**Search over pressure for the density of SiGeO4 (P6_3)**

The pressure giving SiGeO4 (P6_3) a density of 3.222 g/cm³ (within 0.030 g/cm³) is sought. Each run uses PET-OMat-S in UPET. Runs are available only at 0, 3, 6, 9 and 12 GPa.

Start at 9 GPa. Result: 3.133 g/cm³.

Because pressure raises the density, a value that is too low calls for a step toward 12 GPa. Run at 12 GPa: 3.228 g/cm³. This is within the tolerance around the target of 3.222 g/cm³, so the search ends here after two runs.